**Adjustment of biaxial strain in the (001) plane to reach a specified minimum direct gap for W2Se3S (Pmn2_1)**

For W2Se3S (Pmn2_1), the biaxial strain in the (001) plane yielding a minimum direct gap of 1.03 eV to within 0.01 eV is sought. LDA calculations with GPAW with local orbitals are used for this purpose. Structural relaxation was performed separately, using PBE+D3(BJ), before the properties were computed. Runs could be performed at -2.25, -1.5, -0.75 and 0 % only.

An initial run at 0 % yields 1.10 eV. The value from the first run at an extreme setting was found to be too high, which left settings on one side only. −1.5 % was taken next and gave 0.99 eV.

The target is estimated at roughly −0.95 % by a straight line through the last two points. The calculation is performed at the nearest available setting, −0.75 %, giving 1.05 eV. No setting meets the tolerance. The neighbouring settings −1.5 % and −0.75 % give results either side of the target of 1.03 eV, but neither lies close enough. The nearer is −0.75 %, with 1.05 eV, and a straight line between the two results reaches 1.03 eV at about −1.00 %.